The question was which of these 11 crystals that contain lead has a band gap of 1.80 eV, give or take 0.10 eV. I ran the candidates one by one with PBE0@PBE in GPAW. The structures were relaxed with PBEsol before these calculations.

The table lists the mean atomic mass of each candidate. These values were known beforehand.

```
candidate            mean atomic mass (u)
PbBr2 (rutile)                     122.34
BaSn2PbS4 (C2/m)                    88.77
Li2Ta2PbO7 (I4/mmm)                 57.91
HgPb5Te5S (Cm)                     158.89
Pb2TeSeO6 (Pm)                      71.70
Pb5TeS4 (I4/m)                     129.18
PbCN2 (R-3m)                        61.81
SiSnPb2O8 (P2)                      57.43
SrSn2PbO6 (I-42m)                   62.82
CsPbI3 (Pnma)                      144.16
Al2PbO4 (Ama2)                      46.45
```

Among crystals that contain lead, a higher mean atomic mass mostly goes with a smaller band gap. That guides the choice here.

SiSnPb2O8 came first, with a result of 2.17 eV. The result was above the target. So I went to a higher mean atomic mass and chose SrSn2PbO6 (62.82 u). That gave 3.42 eV. The rule of thumb failed for SrSn2PbO6. Its result moved away from the target, so mean atomic mass doesn't decide everything. The search went on. With the result too high, the search turns to a higher mean atomic mass. PbBr2, with 122.34 u, gives 3.90 eV. With PbBr2 the result moved the wrong way. So mean atomic mass isn't the only factor. I continued from there. Since the value is too high, HgPb5Te5S is chosen for its higher mean atomic mass of 158.89 u. Its result is 1.75 eV. That matches 1.80 eV within the tolerance. This is the one. It took four runs.